### Selecting from crystals that contain oxygen by density

The question is this. Which of 14 crystals that contain oxygen has a density of 4.7 g/cm³, within 0.1 g/cm³? The density is calculated for one candidate at a time, with PBEsol in VASP.

The table gives the mean atomic mass of each candidate. These values are known in advance.

```
candidate	structure	mean atomic mass (u)
Ca2HfSnO6	Pmm2	47
ZrTiGe2O8	Immm	34
Zr2HfTiO8	I-42m	45
LuGa2InO6	P-3m1	53
SrMn3O4	P4/mmm	40
TaV2SbO10	P4	40
ScInCd2O5	P6_3/mmc	52
Ti2NbMoO8	C222	34
Zr3SnO8	C2/m	43
NaHgAs3O6	R3	49
LiNbO3	R3c	30
MgGa2O4	R3m	33
Na2SeO4	Fddd	27
ZrHfTa2O8	I-4	63
```

We draw on earlier results for crystals that contain oxygen. In these, a higher mean atomic mass usually comes with a higher density. The search is guided accordingly.

The search starts with MgGa2O4, which gives 5.2 g/cm³. Too high. We move to a lower mean atomic mass and select LiNbO3, with 30 u. There the value is 4.7 g/cm³. The result matches the target of 4.7 g/cm³. This crystal is the one sought.